This search goes through 11 crystals that contain silicon one at a time, calculating the shear modulus with CHGNet 0.3.0 in the chgnet package, until one reaches 93 GPa within 2 GPa.

From earlier work, the mean nearest-neighbour distance of each candidate is as follows.

\begin{tabular}{lrr}
\hline
candidate & structure & mean nearest-neighbour distance (Å) \\
\hline
CoSi2 & fluorite & 2.3224 \\
GeSiC2 & P-4m2 & 1.9239 \\
Si3N4 & P6\_3/m & 1.7439 \\
WSi3Pb3O12 & R3 & 1.7945 \\
Mg2Si & antifluorite & 2.7550 \\
SiSn & zinc blende & 2.6233 \\
NbSi2 & P6\_222 & 2.5858 \\
Fe3Si & Cu3Au type & 2.4903 \\
Y2Si2O7 & C2/m & 1.7576 \\
NiSi & P4/mmm & 2.4602 \\
Si5Ge3 & Amm2 & 2.3913 \\
\hline
\end{tabular}

The choice is steered by earlier results for crystals that contain silicon, in which mean nearest-neighbour distance and shear modulus mostly move in opposite directions, a larger mean nearest-neighbour distance going with a lower shear modulus. The first candidate is NiSi, and its shear modulus comes out as 41 GPa. That is too low, so a crystal with a smaller mean nearest-neighbour distance is next: Si3N4, whose mean nearest-neighbour distance is 1.7439 Å. It gives 93 GPa. This is the crystal we were looking for, so the search stops here.